For Ga2SbAs (P3m1), we seek the biaxial strain in the (0001) plane at which the density comes to 5.10 g/cm³ within 0.01 g/cm³, using PBE calculations in Quantum ESPRESSO 7.5. Calculations are available only at 0, +1, +2 and +3 %, so the answer must be chosen from these settings.

In the first run, at 0 %, the value obtained is 5.19 g/cm³.

The value so far is too high. Since stretching a crystal usually lowers its density, the next run uses +1 %, which gives 5.10 g/cm³. This agrees with the target of 5.10 g/cm³ within the tolerance, so the search ends after two runs.